Task: find the pressure at which Si5Ge (Imm2) has a minimum direct gap of 1.59 eV (tolerance 0.01 eV). Method: HSE06@PBE, in GPAW. The crystal structures were relaxed beforehand with PBEsol. Given: calculations can be carried out at 0, 2, 4, 6 and 8 GPa and at no intermediate or further setting.

The first run is at 0 GPa and gives 1.64 eV. Since the first run already sat at an end of the range and came out too high, every remaining candidate lies on one side of it. Next: 4 GPa. Result: 1.58 eV. That meets the target: 4 GPa, with 1.58 eV, after two runs.